## Finding the biaxial strain in the (100) plane that gives BaO2 (I4/mmm) the wanted density

The task was to determine the biaxial strain in the (100) plane that brings the density of BaO2 (I4/mmm) to 5.796 g/cm³ within 0.010 g/cm³. I used PBEsol in VASP for this. As it stands, we can compute results at -1.6, -0.8, 0, +0.8 and +1.6 % and at no other settings.

A first run at -1.6 % gave a value of 5.963 g/cm³.

With the result too high, I relied on the fact that stretching a crystal usually lowers its density. That points towards 0 %, which gave 5.849 g/cm³.

A linear estimate based on the last two runs gives about +0.74 %, so I took the nearest available setting, +0.8 %. It gave 5.793 g/cm³.

With this result the target is met within the tolerance, after three runs.